Among 12 films with (110) faces, we look for one that reaches an ionisation energy of 6.32 eV, within 0.10 eV, calculating each candidate with HSE06 in VASP. We use crystal structures that PBE relaxed beforehand. Earlier calculations give the band gap of each candidate, as the following table lists.

| candidate | crystal structure | film | band gap (eV) |
|---|---|---|---|
| ZnGeP2(110) | I-42d | 3.9 Å | 2.04 |
| GaCuTe2(110) | I-42d | 8.6 Å | 1.67 |
| YScN2(110) | – | 10 Å, Y at the surface | 1.14 |
| CdSe(110) | zinc blende | 10.9 Å | 2.09 |
| HgSe(110) | zinc blende | 11.1 Å | 0.95 |
| KCl(110) | rock salt | 6.8 Å | 5.26 |
| PbS(110) | rock salt | 12.7 Å | 1.79 |
| HfC(110) | zinc blende | 10.7 Å | 0.83 |
| Li2S(110) | antifluorite | 8.1 Å | 4.54 |
| Sr3Ca6BiSb2P3(110) | – | 9 Å, Sb at the surface | 0.82 |
| PbSe(110) | rock salt | 11.0 Å | 0.54 |
| AlP(110) | zinc blende | 7.8 Å | 2.17 |

To choose among the candidates, the search uses what earlier results show for films with (110) faces, namely that a larger band gap mostly comes with a higher ionisation energy.

The first candidate, GaCuTe2(110), gives 5.34 eV.

This is too low, so the next candidate has a larger band gap: AlP(110), with 2.17 eV. It gives 6.28 eV.

The crystal thus fulfils the condition, and the search ends after two runs.